Task: find the share of Li replaced by Na that gave Li2O (antifluorite) a band gap of 4.9 eV, to within 0.2 eV. The calculations were done with PBE in VASP 6.6.1. Only 0, 62.5, 87.5 and 100 % were open to calculation, so the answer had to be chosen from among these values.

We began at 100 % and obtained 1.9 eV. With the first run at the end of the available range and its result too low, every remaining candidate lay on one side. We took 62.5 % next and obtained 2.6 eV. The direction was right, though the step was too small. A run at 0 %, further along, gave 5.0 eV. This fell within the tolerance, so the search was complete after three runs.